Finding the biaxial strain in the (001) plane that gives Sc6AlHgC2 (P4/mmm) a set mean nearest-neighbour distance

At which biaxial strain in the (001) plane does Sc6AlHgC2 (P4/mmm) reach a mean nearest-neighbour distance of 2.4117 Å, within 0.0020 Å? PET-OMat-S calculations in UPET 0.3.1 answer this. The search is restricted to the settings -2.25, -1.5, -0.75 and 0 %.

The first run, at 0 %, gives 2.4478 Å. Value too high. Since stretching a crystal usually moves its atoms apart, next: −1.5 %, giving 2.4235 Å. The last two runs, joined by a straight line, point to about −2.23 %. At −2.25 %, the closest available, the result is 2.4104 Å. The target of 2.4117 Å is met within the tolerance, and the search stops here.